The search covers 10 crystals that contain yttrium and seeks a formation energy of -1.634 eV/atom, within 0.090 eV/atom. Each step is one PBEsol calculation in VASP. Known mean nearest-neighbour distances of the candidates, from earlier calculations:

```
candidate           mean nearest-neighbour distance (Å)
YTi2AgO6 (Pmn2_1)                                 1.981
YP (rock salt)                                    2.802
Y2Nb2SeSN4 (P-6m2)                                2.199
KYCrO3 (Imm2)                                     2.069
YRu3Si2 (P6/mmm)                                  2.532
YGaN2 (Cm)                                        2.034
Y3Cu2Au (P-3m1)                                   2.941
Y2GaInO6 (P-3m1)                                  2.169
LuYV2O8 (I-4)                                     1.825
Y3Sc2GaN6 (P3m1)                                  2.300
```

In earlier results for crystals that contain yttrium, mean nearest-neighbour distances and formation energies mostly rise together. A larger mean nearest-neighbour distance thus suggests a higher formation energy.

The search starts with Y3Cu2Au, which gives -0.440 eV/atom. Too high, so next a crystal with a smaller mean nearest-neighbour distance: Y3Sc2GaN6, at 2.300 Å. It gives -1.596 eV/atom. The search is over: this is the crystal sought. Total: two runs.